The target is a volume per atom of 13.886 Å³ (within 0.030 Å³) for Ca2SiO4 (Pnma). Calculations with PET-MAD-S 1.6 in UPET 0.3.1 locate the required biaxial strain in the (010) plane. We considered exclusively the values -1.2, 0, +1.2 and +2.4 %.

Initially, at 0 %, the value is 13.717 Å³.

Because stretching a crystal usually gives it more volume, a result that is too low points to +1.2 % as the next setting. This run gives 13.902 Å³. With 13.902 Å³ at +1.2 %, the target of 13.886 Å³ is reached in two runs.